The aim is to find the share of W replaced by Fe that brings the mean nearest-neighbour distance of CoNiW2 (Pmmm) to 2.523 Å within 0.004 Å. We calculate this with MACE-MPA-0 in MACE. We compute this quantity only at 0, 25, 50 and 75 %.

At 25 %, the calculation yields 2.569 Å.

A second run at 75 % gives 2.516 Å. It is needed because the first value is too high and one run does not show which way to move.

The runs at 25 % and 75 % enclose the target. A run at 50 %, in between, gives 2.525 Å.

With this value inside the tolerance around the target of 2.523 Å, the search concludes.

Interpolating between the runs places a value of exactly 2.523 Å at about 55.6 %.